The aim is a volume per atom of 12.191 Å³ for InGaZnO4 (R3m), within 0.010 Å³, by changing the biaxial strain in the (10-10) plane. Each setting was calculated with SOGGA11, using VASP 6.6.1. Keep in mind that we can only run the calculations at -1, -0.5, 0, +0.5 and +1 %, so the answer has to be one of those settings.

A first run at 0 % gives 12.092 Å³. The current result is too low, and stretching a crystal usually gives it more volume. Putting those two together, the next setting to try was +1 %. It gave 12.197 Å³. That is within the tolerance, so the search stops here. By interpolation between the runs, the setting for exactly 12.191 Å³ is about +0.943 %.